Selecting crystals of four elements by their effective hole mass: a worked example

The question is which of 9 crystals of four elements reaches an effective hole mass of 0.47 mₑ, to within 0.08 mₑ. Each candidate is calculated separately with r2SCAN, using the unnamed code. All structures had first been relaxed with PBE. The properties were then calculated with another method. From earlier calculations, the band gap of every candidate is already known:

| candidate | band gap (eV) |
|---|---|
| Al2Ga3InN6 (Cm) | 2.076 |
| Al3GaIn2N6 (P1) | 2.283 |
| MgZn4CdO6 (P3m1) | 0.760 |
| Zr2HfSiO8 (Cmmm) | 3.019 |
| Li2ZnSeO (P4/mmm) | 0.712 |
| Al2Ga3SbAs4 (Imm2) | 0.800 |
| Al3Ga2As2P3 (Cm) | 1.862 |
| Sr2TaSbO6 (I4/m) | 2.079 |
| Al3GaIn4O12 (R3) | 2.770 |

Among crystals of four elements, a larger band gap mostly goes with a larger effective hole mass, as earlier results show. We use this to choose among the candidates.

The first calculation is for Al2Ga3SbAs4 and gives 0.15 mₑ. The value is short of the target, so a crystal with a larger band gap comes next. For Al3Ga2As2P3, with 1.862 eV, the result is 0.27 mₑ. To raise the result, we choose a larger band gap. The candidate Al2Ga3InN6 (2.076 eV) gives 0.66 mₑ. The search ends here without a match. From the results so far and the rule that guided the search, the wanted crystal should have a band gap between 1.862 eV and 2.076 eV. None of the untried candidates falls in that range. The closest result was that of Al2Ga3InN6, at 0.66 mₑ.